We search 10 crystals that contain selenium for one with a bulk modulus of 47.63 GPa within 0.70 GPa, calculating bulk modulus with PET-MAD-S 1.6 in UPET for one candidate at a time. Earlier calculations give the mean nearest-neighbour distance of each candidate:

```
candidate	mean nearest-neighbour distance (Å)
Hg4TeSe2S (P3m1)	2.660
MgCuSe2 (P-6m2)	2.531
Mg5TeSe4 (I-4m2)	2.606
Zn7Te5SeS (Cm)	2.521
Cu2AgPSe4 (I-42m)	2.349
MgCdSn3Se5 (Cm)	2.808
ZnHg3TeSe2S (Pm)	2.566
In4Se5S (P1)	2.557
Zn4SeS3 (P-43m)	2.356
MgSe (wurtzite)	2.578
```

Previous results for crystals that contain selenium establish a tendency for the bulk modulus to be lower where the mean nearest-neighbour distance is larger. The search makes use of this.

Initial candidate: MgCuSe2, with 60.17 GPa. Since the result is too high, the next candidate has a larger mean nearest-neighbour distance. Hg4TeSe2S, with 2.660 Å, gives 44.80 GPa. From a linear fit to the last two results, the target corresponds to a mean nearest-neighbour distance near 2.636 Å. Mg5TeSe4, at 2.606 Å, is calculated next: 44.90 GPa. The last value lies below the target. Moving to a smaller mean nearest-neighbour distance, MgSe (2.578 Å) is calculated, and 47.49 GPa is obtained. This is the crystal that was sought, and the search ends.